# Finding the biaxial strain in the (0001) plane that gives Bi2Te3 (R-3m) the wanted volume per atom

The question here is what biaxial strain in the (0001) plane brings the volume per atom of Bi2Te3 (R-3m) to 31.354 Å³, to within 0.030 Å³. Calculations with PET-OMAD-S+D3(BJ) in UPET 0.3.1 answer it. The settings we could run are -2.25, -1.5, -0.75 and 0 %. Nothing in between was computed.

The first calculation, at 0 %, gives 31.547 Å³. Stretching a crystal usually gives it more volume. Given that the value is too high, -1.5 % is the sensible next setting, and it gives 31.143 Å³. The last two runs, joined by a straight line, hit the target at roughly -0.72 %. -0.75 % is the nearest setting I can use, and it gives 31.362 Å³. Good enough. The search ends here, after three runs in total.